The aim is to find the share of Se replaced by Te at which W3MoSe4S4 (Pm) has a lattice parameter a of 5.645 Å, within 0.005 Å. Each run is a MACE-MPA-0+D3(BJ) calculation in MACE 0.3.16. The available settings are 0, 25, 50 and 75 %, and runs at any other setting are not possible.

The search begins at 25 %, which gives 5.596 Å. The value is too low, and a single point gives no direction. A second run at 50 % gives 5.646 Å. This matches the target within tolerance. Two runs in total.